Among 9 crystals that contain lead, the one with a volume per atom of 27.98 Å³ is to be found, to within 0.60 Å³. The candidates are calculated one at a time in GPAW with WC. Each candidate has a known mean atomic mass, and these values are listed in the following table.

| candidate | structure | mean atomic mass (u) |
|---|---|---|
| Ca3PbO | Pm-3m | 69 |
| PbTe | rock salt | 167 |
| PbS | rock salt | 120 |
| CdPbS2 | Pmn2_1 | 96 |
| HfPbO3 | cubic perovskite | 87 |
| Sr6SnPbO2 | Fm-3m | 88 |
| PbTiO3 | cubic perovskite | 61 |
| PbSe | rock salt | 143 |
| YPbBi2 | P4/mmm | 179 |

From earlier results it is known that, for crystals that contain lead, the volume per atom is mostly larger when the mean atomic mass is higher. This rule, which is limited to crystals that contain lead, is followed here. The search is started with CdPbS2. Its volume per atom comes out as 23.55 Å³. A higher mean atomic mass should bring the value up, so PbS is chosen, with 120 u. Its result is 25.62 Å³. If a straight line is drawn through the last two results, the target is expected at a mean atomic mass of about 147 u. The closest candidate left is PbSe (143 u), for which 28.31 Å³ is obtained. This result lies within the tolerance, and the search among the crystals is stopped here after three runs.